Matching a target lattice parameter c in CoNi2WO6 (R3) through the pressure

Here the goal is a lattice parameter c of 14.1214 Å for CoNi2WO6 (R3), within 0.0100 Å, and the setting to vary is pressure. All runs use PBE in VASP. The available runs are at 0, 2, 4, 6 and 8 GPa, and computing at any other setting was not possible.

A first run at 4 GPa yields 14.0333 Å. The value so far is too low. Since pressure usually shortens the lattice parameters, the next setting to try is 0 GPa, which gave 14.1614 Å.

Based on a straight line through the previous two runs, about 1.2 GPa should do it. Running at 2 GPa, the nearest option, gives 14.0881 Å. No setting hits the target. The target of 14.1214 Å lies between the results for 0 GPa and 2 GPa, two neighbouring settings, but neither is within tolerance. The closest is 2 GPa at 14.0881 Å, and a straight line between the two results reaches the target at about 1.1 GPa.